Screening crystals that contain zinc for a target effective electron mass

This search looked for a crystal among 14 crystals that contain zinc whose effective electron mass was 0.151 mₑ to within 0.010 mₑ. Each candidate was calculated separately with mBJ in VASP. Structural relaxation had been done earlier with PBE, and those structures were used as input. For each candidate, band gap was available from earlier calculations and is shown here.

```
candidate	band gap (eV)
MgZnSe2 (P3m1)	2.99
Zn2Cd2GeSnO8 (Pmm2)	2.23
MgZnGa4O8 (F-43m)	4.62
Mg2ZnCdS4 (I-42m)	3.75
Mg2Zn3O5 (R3m)	3.10
MgZnSe2 (Cmmm)	3.19
LiZnP (half-Heusler)	2.04
Zn2CdHgSe4 (P3m1)	1.26
Mg3Zn4CdS8 (Pm)	3.73
Zn2SiGeN4 (Pc)	3.50
ZnAl4CdO8 (F-43m)	4.91
ZnIn6SiN8 (P3m1)	0.69
MgZr2ZnO6 (R3)	5.24
Mg2Zn4Se5S (P3m1)	2.90
```

Earlier results for crystals that contain zinc showed that those with a larger band gap mostly had a larger effective electron mass. This guided the choice of candidates. Starting with ZnIn6SiN8, the result was 0.129 mₑ. Since the last result fell short of the target, LiZnP was tried next, as its band gap of 2.04 eV was larger. It gave 0.343 mₑ. A straight line through the last two results gave about 0.83 eV for the band gap at the target. The candidate left closest to this was Zn2CdHgSe4, at 1.26 eV, and it gave 0.146 mₑ. This crystal was accepted as the one sought, which ended the search.